Finding the share of Sb replaced by As at which GaSb (zinc blende) attains a chosen mean nearest-neighbour distance

At what share of Sb replaced by As does GaSb (zinc blende) reach a mean nearest-neighbour distance of 2.59 Å, within 0.01 Å? I addressed this with a series of MACE-MPA-0 calculations in MACE. Calculations can be carried out only at the following settings: 0, 25, 50, 75 and 100 %.

I began at 50 % and obtained 2.56 Å. The result is too low, but one point cannot show the direction of change, so I added a run at 100 %. This gave 2.49 Å. From a linear estimate through the last two points, the target should lie at roughly 29 %. I chose 25 % as the nearest available setting, which gave 2.59 Å. The result agrees with the target within the tolerance, and the search was complete after three runs.